**Adjusting pressure to reach a set minimum direct gap for BaClF (P4/nmm)**

Calculations with PBE in Quantum ESPRESSO serve to determine the pressure at which BaClF (P4/nmm) reaches a minimum direct gap of 5.356 eV, within 0.006 eV. The accessible settings are limited to 0, 1.5, 3 and 4.5 GPa, and no intermediate values can be run.

A first run at 1.5 GPa yields 5.403 eV. Too high so far. With only one run the direction is unknown, so 4.5 GPa is tried next and gives 5.313 eV. Using a straight line through the last two runs, the estimate is about 3.1 GPa. The nearest setting, 3 GPa, yields 5.359 eV. This is within the tolerance of the target, and the search ends.